Using SevenNet-l3i5 in SevenNet 0.13.0, we looked for the share of As replaced by P at which the density of GaAlAs2 (P-4m2) equals 3.2 g/cm³ to within 0.1 g/cm³. Runs are only possible at the following settings: 0, 25, 50, 75 and 100 %.

The first run, at 50 %, gives 3.8 g/cm³. Because the result is too high and the trend is not yet known, a second calculation follows at 25 %, with 4.1 g/cm³.

Drawing a straight line through the last two results puts the target near 100 %, so we run at 100 %, the closest setting available, and get 3.2 g/cm³. That is close enough to the target of 3.2 g/cm³, and no further runs are needed.